Using PET-OMat-S in UPET 0.3.1, we calculated the maximum zone-centre phonon frequency without LO shift of one candidate at a time, looking among 12 crystals that contain tungsten for a value of 464 cm⁻¹ within 20 cm⁻¹. Before the search, we gathered the mean nearest-neighbour distance of each candidate from earlier calculations:

```json
[
  {"candidate": "Na2HfWO6 (C2)", "mean nearest-neighbour distance (Å)": 2.050},
  {"candidate": "W5Mo2N7 (P-6m2)", "mean nearest-neighbour distance (Å)": 2.188},
  {"candidate": "HfWSiC (R3m)", "mean nearest-neighbour distance (Å)": 2.299},
  {"candidate": "HfTa2WSi4 (Pm)", "mean nearest-neighbour distance (Å)": 2.534},
  {"candidate": "Ru2WMo (P4/mmm)", "mean nearest-neighbour distance (Å)": 2.747},
  {"candidate": "CrW4 (R-3m)", "mean nearest-neighbour distance (Å)": 2.697},
  {"candidate": "NbCo4W (F-43m)", "mean nearest-neighbour distance (Å)": 2.489},
  {"candidate": "TaW3N4 (P-3m1)", "mean nearest-neighbour distance (Å)": 2.187},
  {"candidate": "NbW2Si6 (C222)", "mean nearest-neighbour distance (Å)": 2.562},
  {"candidate": "Sr2CdWS6 (I4/m)", "mean nearest-neighbour distance (Å)": 2.547},
  {"candidate": "VWO4 (P2_1/c)", "mean nearest-neighbour distance (Å)": 1.995},
  {"candidate": "AgIrWMo (Pmm2)", "mean nearest-neighbour distance (Å)": 2.779}
]
```

Earlier data on crystals that contain tungsten showed a larger mean nearest-neighbour distance mostly paired with a lower maximum zone-centre phonon frequency without LO shift. The next candidate was chosen with this in mind.

1. The search started with NbCo4W. Its maximum zone-centre phonon frequency without LO shift was 374 cm⁻¹.
2. Since the value was below the target, the search moved to a smaller mean nearest-neighbour distance with W5Mo2N7, at 2.188 Å, which gave 473 cm⁻¹.

With the value inside the tolerance around the target of 464 cm⁻¹, this crystal was the answer, found after two runs.